The share of Sn replaced by Al at which the volume per atom of V3Sn (Pm-3n) comes to 14.695 Å³, within 0.060 Å³, is sought. Calculations were performed with PBEsol in the unnamed plane-wave code. No settings other than 0, 25, 50, 75 and 100 % were considered in the calculations.

The search is started at 100 %, where 13.412 Å³ is obtained. The extreme setting used first gave too low a value. Consequently, only the settings on one side were left to be tried, and the run with 50 % followed, yielding 14.071 Å³. By a linear estimate from the last two runs, the target lies at about 3 %. The run is made at the nearest available setting, 0 %, and gives 14.705 Å³. This value lies within the tolerance, so the search was concluded after three runs.

A complete record of the runs, arranged in the order in which they were made, is given in the table below.

```
share replaced (%),volume per atom (Å³)
100,13.412
50,14.071
0,14.705
```